Finding the pressure that gives SrZrAl2O6 (P4/mmm) a chosen mean nearest-neighbour distance

We want to find the pressure at which SrZrAl2O6 (P4/mmm) has a mean nearest-neighbour distance of 1.9857 Å, with a tolerance of 0.0010 Å. To do this, we run PBE calculations in VASP 6.6.1 at several settings. Runs were not possible at arbitrary settings. We could use 0, 2, 4, 6 and 8 GPa and no others.

Our first calculation is at 6 GPa. The result is 1.9796 Å. The result so far is too low. Since pressure usually brings the atoms closer together, the next setting should lie on the side that corrects this, so we ran 4 GPa, which gave 1.9852 Å. This result meets the target within the tolerance, so we stopped the search at this point.